Among 12 crystals with the zinc-blende structure, a crystal with a maximum zone-centre phonon frequency without LO shift of 651.8 cm⁻¹ is sought, within a tolerance of 20.0 cm⁻¹. Each candidate is calculated in turn, with PET-MAD-S 1.6 in UPET 0.3.1. For each candidate, the bulk modulus is available from earlier work and is summarised here.

```
candidate  bulk modulus (GPa)
CdTe                       37
TaC                       225
ZnSe                       61
InAs                       55
AgSe                       59
ZnO                       147
BAs                       129
SnC                       134
GaBi                       43
GaSb                       49
InP                        64
InN                       139
```

The choice is guided by a trend seen in earlier results for crystals with the zinc-blende structure: where the bulk modulus is higher, the maximum zone-centre phonon frequency without LO shift is mostly higher as well. The search began with AgSe. Its maximum zone-centre phonon frequency without LO shift came out as 164.7 cm⁻¹. Too low. Following the rule of thumb, TaC was chosen next for its higher bulk modulus of 225 GPa, and it gave 639.3 cm⁻¹. This identifies the crystal in question, and no further candidates were examined.